SiGe (P-6m2): biaxial strain in the (10-10) plane for a specified minimum direct gap

For SiGe (P-6m2), the biaxial strain in the (10-10) plane giving a minimum direct gap of 0.958 eV, within 0.007 eV, is located through G0W0@PBE calculations in VASP. Crystal structures were relaxed beforehand with r2SCAN. Calculations can be set up at -1.5, -1, -0.5 and 0 % and at no other settings.

Run 1 is at 0 %: 1.109 eV. The first run already used a setting at the end of the range, and its value came out too high. That leaves only the settings on one side of it, so the next run uses -0.5 %. It gives 1.068 eV. The last two runs, joined by a straight line, meet the target at roughly -1.84 %. The next run is at -1.5 %: 0.962 eV. With this result inside the tolerance, the search ends. It took three runs.